Which of the crystals that contain oxygen has the wanted density

Which of 17 crystals that contain oxygen has a density of 3.77 g/cm³, within 0.20 g/cm³? The density is calculated for one candidate at a time with SevenNet-0 in SevenNet.

For all candidates, the mean atomic mass is known in advance. It is listed here.

| candidate | structure | mean atomic mass (u) |
|---|---|---|
| CsClO4 | F-43m | 38.73 |
| Li2ZrO3 | C2/c | 25.52 |
| ZrSi3O8 | P2/m | 25.29 |
| AlInO3 | Cm | 37.96 |
| Zr2Pb3O7 | I4/mmm | 76.34 |
| BaHfTi2O7 | Imma | 47.60 |
| NaCuO | I4/mmm | 34.18 |
| Hf2SiGeO8 | C2/m | 48.81 |
| Mg5CuO6 | Cm | 23.42 |
| BaCaTi2O6 | Imm2 | 36.91 |
| Ba3Ru2O7 | I4/mmm | 60.51 |
| BaZrNbPbO6 | P4mm | 62.47 |
| ScFeSb2O6 | R3m | 44.03 |
| Si6GeSnO16 | C2/m | 25.66 |
| ScAlCd4O7 | P6_3/mmc | 48.74 |
| YTlAgAuO4 | P3m1 | 82.77 |
| MgCrO4 | Cmcm | 23.38 |

Within crystals that contain oxygen, the density is mostly higher where the mean atomic mass is higher. Earlier results show this trend. It guides which candidate comes next. The first candidate is MgCrO4. Its density comes out at 3.03 g/cm³. Below the target. The search turns to NaCuO, whose mean atomic mass is 34.18 u, a higher value. Its result is 3.66 g/cm³. The target is met by NaCuO, whose value is 3.66 g/cm³.